For MgO (wurtzite), the strain normal to the plane is to be brought to -2.40 %, within 0.30 %, by choice of biaxial strain in the (10-10) plane. Each run is a calculation with rigid-ion Morse in LAMMPS 22 Jul 2025. Only the following settings are available for calculation: -2, -1, +1 and +2 %.

First run: -1 %, result 1.28 %. The last result is too high, and a crystal that is stretched in a plane usually gets thinner across it. Accordingly, +2 % is tried next. It yields -2.56 %. This meets the target -2.40 % within the tolerance. The search ends, having taken two runs. By interpolation between the runs, -2.40 % lies at about +1.88 %.